# Search over biaxial strain in its plane for a chosen minimum direct gap in BiSbTe3 (single layer)

Aim: find the biaxial strain in its plane at which BiSbTe3 (single layer) has a minimum direct gap of 0.95 eV, within 0.01 eV. Calculations with PBE+D3 in CP2K 2026.2. Only the following settings are open for runs: 0, +1.5, +3 and +6 %.

Run 1, at +6 %, gives 0.78 eV. The starting setting was the end of the available range, and its value was too low. The search can move in one direction only. Next: +1.5 %, giving 0.95 eV. That meets the target 0.95 eV within tolerance. Search stopped after two runs.